Among 13 sheets that contain chlorine, we looked for an electron affinity of 5.289 eV, within 0.100 eV. The electron affinity was computed with r2SCAN+rVV10 in the unnamed code for one candidate at a time. We list below the band gap of each candidate. The values come from earlier calculations.

| candidate | form | band gap (eV) |
|---|---|---|
| MgNiCl4 | single layer | 2.557 |
| MgCl2 | single layer | 7.027 |
| NiCl2 | single layer | 2.339 |
| CoCl2 | 3 layers | 1.516 |
| MnNiCl4 | single layer | 1.599 |
| NiHgCl4 | single layer | 2.434 |
| LiBiBr2Cl2 | 5 layers | 3.000 |
| MnCl3 | single layer | 0.715 |
| ZnCl2 | single layer | 5.344 |
| CrCl3 | 2 layers | 2.508 |
| CdNiCl4 | single layer | 2.583 |
| CrClO | 2 layers | 1.600 |
| Sc2CCl2 | 2 layers | 1.126 |

We guided the choice by a trend seen in earlier results for sheets that contain chlorine. Those with a larger band gap mostly show a smaller electron affinity. CdNiCl4 was calculated first. It gives 5.082 eV. The result falls short of the target. NiCl2, with its smaller band gap of 2.339 eV, gives 4.920 eV. The result for NiCl2 runs against the expected trend. So the band gap does not fully determine the outcome. To raise the result, we chose CrClO, whose band gap is smaller (1.600 eV). This gives 4.806 eV. For CrClO, the value went the wrong way. The band gap alone does not decide the result. To raise the result, we chose MnCl3, whose band gap is smaller (0.715 eV). This gives 6.394 eV. A straight line through the last two results points to a band gap near 1.331 eV. The nearest candidate left is CoCl2 (1.516 eV), and it gives 5.357 eV. The result is within the tolerance, so the search ends with this crystal after five runs.